Using PBEsol in the unnamed code, we calculate the maximum zone-centre phonon frequency without LO shift of one candidate at a time, looking among 14 crystals that contain cadmium for one that gives 421.5 cm⁻¹ within 8.0 cm⁻¹.

Here is the mean nearest-neighbour distance for each candidate, as found in earlier calculations.

```
candidate    structure  mean nearest-neighbour distance (Å)
CdCo6Cu2Si3       Cmmm                               2.3569
ZnCd3Te2Se2       P3m1                               2.6369
Mg2ZnCdSe4      P4/mmm                               2.7314
ZnCd3S4          I-42m                               2.4014
Cd6TeS5             C2                               2.5438
MgZn2CdS4         P3m1                               2.3616
NaCd4P3           R-3m                               2.6373
Cd4Bi2O         I4/mmm                               2.5017
Mg2ZnCdS4       P4/mmm                               2.6061
Cd4SeS3             Pm                               2.5349
Zn3CdSiSnO8        R3m                               1.8935
MgZnCd2S4         P3m1                               2.4264
Cd6SeS5           P3m1                               2.5326
CdCuSi        P6_3/mmc                               2.5288
```

Among crystals that contain cadmium, earlier results show that the maximum zone-centre phonon frequency without LO shift is mostly lower when the mean nearest-neighbour distance is larger. This guides our choice of candidate. We start with Zn3CdSiSnO8. The calculation gives 747.3 cm⁻¹. To bring the value down toward the target, we try MgZn2CdS4, with a larger mean nearest-neighbour distance of 2.3616 Å. The result is 377.9 cm⁻¹. A linear estimate from the last two results suggests a mean nearest-neighbour distance of about 2.3064 Å. Among the crystals still left, CdCo6Cu2Si3 is nearest, at 2.3569 Å. Its result is 421.5 cm⁻¹. This is within the tolerance of the target, so this crystal is the one we were looking for.